Finding the biaxial strain in the (001) plane that gives ZrHfSi2O8 (I-4m2) a chosen minimum direct gap

At which biaxial strain in the (001) plane does the minimum direct gap of ZrHfSi2O8 (I-4m2) reach 7.864 eV, within 0.010 eV? Calculations with PBE0@PBE in GPAW answer this. Structure relaxation was done earlier, with PBE. Calculations are available only at -0.8, 0, +0.8 and +1.6 %.

At 0 %, the first result is 7.960 eV. This exceeds the target. A second run is needed to find the direction. At -0.8 %, the value is 8.061 eV. By a linear estimate, the target lies at about +0.76 %. The run is made at +0.8 %, the nearest possible setting. It yields 7.862 eV. The value is within the tolerance of the target, so the search stopped.

The table below lists all runs described above, in the order in which they were made.

| strain (%) | minimum direct gap (eV) |
|---|---|
| 0 | 7.960 |
| -0.8 | 8.061 |
| 0.8 | 7.862 |